## A search among crystals that contain nitrogen for a chosen minimum direct gap

The question was which of 11 crystals that contain nitrogen has a minimum direct gap of 1.484 eV, within 0.100 eV. The minimum direct gap had to be calculated with WC in ABINIT 10.8.3 for one candidate at a time. The structures were not relaxed in these calculations but had been relaxed with PBEsol before. The mean atomic mass is already known for every candidate and is listed below:

```
candidate     structure  mean atomic mass (u)
ScInN2             C2/m                 46.95
Ga3AlN4            P3m1                 36.52
Ge2SiN4          spinel                 32.77
YSc2InN4           P2/m                 43.71
B2PN               P3m1                 16.65
Mg3H3N            Pm-3m                 12.85
LiZnN      half-Heusler                 28.78
LiCNO               R3m                 12.24
HfSi5N8            R-3m                 30.78
Sr3SbN            Pm-3m                 79.73
Y2ScInN4           P4mm                 49.20
```

Among crystals that contain nitrogen, a higher mean atomic mass has mostly gone together with a smaller minimum direct gap in earlier results, and this guided the search. The first calculation, for Y2ScInN4, gave 0.350 eV. The result being too low, the next candidate was Ge2SiN4, which has a lower mean atomic mass (32.77 u). It gave 1.670 eV. Joining the last two results by a straight line suggests a mean atomic mass of about 35.09 u. I took Ga3AlN4 (36.52 u), the nearest of those left, and obtained 2.317 eV. With Ga3AlN4 the result moved the wrong way, contrary to expectation from the mean atomic mass. Other factors evidently play a part, and I carried on with the search. To bring the value down, the next crystal needed a higher mean atomic mass. I took ScInN2, with 46.95 u, and the result was 1.444 eV. The search can stop here, as this crystal matches the target value, 1.484 eV.